How the share of Zn replaced by Be sets the refractive index of ZnTe (zinc blende)

At which share of Zn replaced by Be does the refractive index of ZnTe (zinc blende) reach 2.622, within 0.008? We answer this with r2SCAN+D3(BJ)-ATM calculations in the unnamed code. The calculations are limited to a fixed set of settings, namely 0, 25, 50, 75 and 100 %.

At 25 %, the starting point, the result is 2.754. Since the result is too high and the direction is not yet known, a second run at 0 % is needed. It yields 2.798. A linear estimate from the last two results puts the target near 100 %. We therefore run at 100 %, the closest available setting, and obtain 2.628. Since this lies within the tolerance, no further runs are needed.